Identification of a crystal with a given minimum direct gap among crystals that contain gallium

The question considered here is which of 11 crystals that contain gallium has a minimum direct gap of 3.170 eV, within 0.100 eV. The minimum direct gap is calculated for one candidate at a time with PBE in GPAW 26.7.0.

Each candidate is listed below with its mean atomic mass, a quantity already known:

| candidate | mean atomic mass (u) |
|---|---|
| AlGaS3 (C2/m) | 38.58 |
| Ga6Se7 (P2_1/m) | 74.70 |
| Al2Ga3SbN6 (Cm) | 39.08 |
| CsGaBrF2 (Imm2) | 64.11 |
| Ga3As2P (I-4m2) | 65.00 |
| YGaH2O4 (Pm) | 28.08 |
| GaAlAs2 (C222) | 61.64 |
| ZnGaS2Cl (P2/m) | 46.93 |
| Ga2Tl2Te3Se (Fmm2) | 126.25 |
| AlGaIn2P4 (Pm) | 56.28 |
| Al2Ga3AsP4 (Imm2) | 46.20 |

Earlier results for crystals that contain gallium show that those with a higher mean atomic mass mostly have a smaller minimum direct gap. This guides the choice of candidates.

The first candidate is AlGaS3, for which the minimum direct gap comes out as 1.309 eV. This is too low, so a crystal with a lower mean atomic mass is taken next: YGaH2O4, whose mean atomic mass is 28.08 u. It gives 3.159 eV. This value agrees with the target of 3.170 eV within the tolerance, so this crystal is the one sought.